Searching crystals that contain germanium for a wanted minimum direct gap

Among 9 crystals that contain germanium, we look for a minimum direct gap of 1.8 eV. Anything within 0.1 eV will do. The minimum direct gap comes from r2SCAN+rVV10 calculations in VASP 6.6.1, done for one candidate after another. The structures used here were not relaxed with the same method. They had been relaxed with r2SCAN+D3(BJ) first.

We already know the mean atomic mass for every candidate. Here it is:

| candidate | structure | mean atomic mass (u) |
|---|---|---|
| Si3GeS8 | I-42m | 34 |
| Ga2Ge4O11 | P-1 | 36 |
| GeSnSe4 | P2/m | 85 |
| Ge3Sb2O9 | P6_3/m | 43 |
| SiGeS4 | I4_1/a | 38 |
| Si3GeO8 | I-42m | 24 |
| GeSeS | P2/m | 61 |
| Zn2SiGeSe6 | R3 | 71 |
| TiGeTe6 | C2/m | 111 |

We can use a trend seen in crystals that contain germanium. Those with a higher mean atomic mass mostly have a smaller minimum direct gap.

1. We begin with GeSeS. Its calculated minimum direct gap is 0.4 eV.
2. With the result below the target, the search moved to SiGeS4, whose mean atomic mass is lower at 38 u, and obtained 1.8 eV.

This crystal meets the target, 1.8 eV, and we stop after two runs.